### Target mean nearest-neighbour distance for Nb2AsP (Imm2): a search over biaxial strain in the (001) plane

Question: what biaxial strain in the (001) plane gives Nb2AsP (Imm2) a mean nearest-neighbour distance of 2.556 Å, within 0.001 Å? The runs below use PET-OMat-S as implemented in UPET. The settings I can compute are limited to -2.25, -1.5, -0.75 and 0 %.

At 0 %, the result is 2.571 Å. So far the result is too high. Because stretching a crystal usually moves its atoms apart, the next run used −0.75 %. It gives 2.563 Å. Drawing a straight line through the last two results puts the target near −1.41 %. At −1.5 %, the nearest setting, I obtain 2.555 Å. That meets the target: at −1.5 %, the value is 2.555 Å, after three runs.